# Search over share of As replaced by P for a given lattice parameter b of As2TeC2 (single layer)

The question is at which share of As replaced by P the lattice parameter b of As2TeC2 (single layer) comes to 5.2984 Å, within 0.0100 Å. The runs use PBEsol in GPAW. Calculations can be done at 0, 25, 50, 75 and 100 % and at no other setting.

Start at 0 %. The run gives 5.4245 Å. Run 1 was at an end of the available range. The value was too high. The search continues on the one remaining side. Setting 50 % gives 5.3009 Å. This lies within the tolerance. The search is complete after two runs.